This record addresses the following question: at which pressure does the mean nearest-neighbour distance of SiGeO4 (P6_3) reach 1.6375 Å, within 0.0010 Å? The answer is determined by calculations with WC in GPAW. Calculations are available only at the following settings: 0, 3, 6, 9 and 12 GPa.

The first run, at 0 GPa, gives 1.6476 Å. As pressure usually brings the atoms closer together, and the value obtained so far was too high, the search continued with 6 GPa. The result was 1.6345 Å.

Since the target falls between the values at 0 GPa and 6 GPa, 3 GPa is chosen next, yielding 1.6408 Å. No setting meets the tolerance. The target of 1.6375 Å lies between the results for the neighbouring settings 3 GPa and 6 GPa, but neither is close enough. The closer of the two is 6 GPa, with 1.6345 Å. A straight line between the two results reaches the target at about 4.6 GPa.